Runs with PBEsol in VASP 6.6.1 are used to find the biaxial strain in the (001) plane at which MnCoCu2O4 (I-4m2) has an in-plane stress of 2.957 GPa, to within 0.300 GPa. Calculations are available only at the following settings: -1, -0.5, +0.5 and +1 %.

The search begins at +0.5 %, which gives 1.506 GPa.

It is known that more stretching needs more tensile stress. With the current value too low, the next run therefore uses +1 % and returns 2.972 GPa. As this falls within the tolerance, the search is complete.